### Finding the pressure that gives ZnBeS2 (P-4m2) the lattice parameter c we want

Our goal here is a lattice parameter c of 5.0297 Å for ZnBeS2 (P-4m2), within 0.0040 Å. We vary the pressure and calculate each setting with PBEsol+D3(BJ) in VASP 6.6.1. Here the calculations cover 0, 1.5, 3 and 6 GPa and no other settings.

Our first try is at 0 GPa, and it comes out at 5.1142 Å. Right now we are too high. Here the physics helps: pressure usually shortens the lattice parameters. That points us to 1.5 GPa, which gives 5.0902 Å. Fitting a straight line to the last two results, we land at roughly 5.3 GPa. The closest setting is 6 GPa, and there we get 5.0280 Å. We now hit 5.0297 Å within the tolerance, which finishes the search after three runs.